The question is which of 9 crystals that contain germanium reaches a maximum atomic spin moment of 2.51 μB, with a tolerance of 0.05 μB. Candidates are calculated individually with LDA in CP2K 2026.2. The crystal structures were relaxed with PBEsol before these calculations. The density of states near the Fermi level of each candidate is known from earlier calculations and is listed below.

| candidate | DOS within 0.2 eV of the Fermi level (states/eV per atom) |
|---|---|
| FeGe (P2_13) | 0.8 |
| MnGe (P2_13) | 0.5 |
| CaMn2Ge2 (I4/mmm) | 0.5 |
| Co8GeN (P-42m) | 1.1 |
| CrGe (zinc blende) | 0.7 |
| CrGe (P2_13) | 0.9 |
| AlFe6Ge2 (P-62m) | 0.8 |
| LaMnGe (P4/nmm) | 0.9 |
| CrGe (P6_3/mmc) | 0.5 |

The candidates are crystals that contain germanium. For such crystals that contain germanium, earlier results link a higher density of states near the Fermi level with a smaller maximum atomic spin moment in most cases. The choice relies on this link.

The first candidate is AlFe6Ge2, with a maximum atomic spin moment of 2.28 μB.

Below target. Next is CrGe (zinc blende), chosen for its lower density of states near the Fermi level (0.7 states/eV per atom), with the result 2.54 μB.

This is within the tolerance. The search ends after two runs with this crystal.